## Screening crystals that contain germanium for a target band gap

The target is a band gap of 3.06 eV ± 0.20 eV. Among 11 crystals that contain germanium, candidates are calculated one by one using HSE03 (unnamed code). Structural relaxation was performed with PBE before the property calculations. The candidates and their known mean atomic mass:

\begin{tabular}{lrr}
\hline
candidate & structure & mean atomic mass (u) \\
\hline
SiGeO4 & Cmmm & 27 \\
Ge3N4 & P6\_3/m & 39 \\
CdCu2GeSe4 & I-42m & 79 \\
Ge3C & Cm & 57 \\
Mg2ZnGeO4 & R3m & 31 \\
Ge3TeS2 & P-3m1 & 68 \\
Ge3As4 & P6\_3/m & 74 \\
LiGe2BiO6 & P4/mmm & 46 \\
SiGe3 & Cm & 61 \\
Si3GeO8 & C2/m & 24 \\
Si5Ge3 & Cm & 45 \\
\hline
\end{tabular}

The selection is guided by earlier results for crystals that contain germanium: in these, the band gap mostly falls as the mean atomic mass rises. The search starts with Ge3C: 0.00 eV. The result is too low. Next is a crystal with a lower mean atomic mass: SiGeO4, with 27 u. It gives 4.41 eV. A linear estimate in mean atomic mass gives about 36 u. The best match left is Ge3N4 (39 u), with 3.07 eV. The crystal therefore matches the target of 3.06 eV within tolerance, after three runs.